The question addressed here is what share of Nb replaced by Ta gives Nb2AsP (Cm) a lattice parameter c of 6.816 Å, allowing a deviation of 0.002 Å. It is answered by calculations with PET-MAD-S 1.6 in UPET 0.3.1. The available settings are limited to 0, 25, 50, 75 and 100 %.

Starting at 100 %, the calculation returns 6.799 Å. The value from the first run, taken at an end of the range, was too low. Since the search cannot go further in that direction, it proceeds to 50 %, where the value is 6.815 Å. This value meets the target within the tolerance, and the search is therefore complete.